For CdTe (zinc blende), I look for the share of Te replaced by S at which the lattice parameter a comes to 5.9474 Å, within 0.0300 Å, using PBE in VASP. I can run the calculations at 0, 25, 50, 75 and 100 % and at no other settings.

The first run, at 75 %, gives 6.1040 Å.

Too high so far, and one point does not show which way to move. A second run at 25 % gives 6.4462 Å.

Drawing a straight line through the last two results, I expect the target near 98 %. I run the nearest available setting, 100 %, and get 5.9324 Å.

That is within the tolerance, and the search stops here.